# Finding a target shear modulus within crystals that contain nitrogen

We search 8 crystals that contain nitrogen for one with a shear modulus of 78.4 GPa to within 1.0 GPa. Candidates are calculated one after another using CHGNet 0.3.0 in the chgnet package. As a starting point, the table below gives the volume per atom of each candidate, taken from earlier calculations.

| candidate | volume per atom (Å³) |
|---|---|
| HfN (rock salt) | 11.6 |
| PbSbNO2 (P4/mmm) | 13.8 |
| AlIn3N4 (R3m) | 14.7 |
| ZnGeN2 (P3m1) | 12.0 |
| NbN (WC type) | 11.1 |
| Si3N4 (Fd-3m) | 8.4 |
| TaN (WC type) | 10.9 |
| GaInN2 (Pmn2_1) | 13.7 |

The choice of the next candidate follows a tendency seen in earlier results for crystals that contain nitrogen, where a larger volume per atom mostly goes with a lower shear modulus.

1. A first calculation for PbSbNO2 yields 59.9 GPa.
2. The result lies below the target. Moving to a smaller volume per atom, we calculate ZnGeN2 (volume per atom 12.0 Å³) and find 41.4 GPa.
3. The result for ZnGeN2 moved away from the target, against the rule of thumb, so the volume per atom is not all that counts. The search continues. With the result below the target, we continue with NbN, whose volume per atom is smaller at 11.1 Å³. It gives 59.9 GPa.
4. From the last two results, a linear estimate suggests a volume per atom of about 10.2 Å³. We therefore calculate TaN, whose volume per atom of 10.9 Å³ is the closest left, and obtain 78.5 GPa.

This value agrees with the target of 78.4 GPa within the tolerance, so this crystal is the one looked for.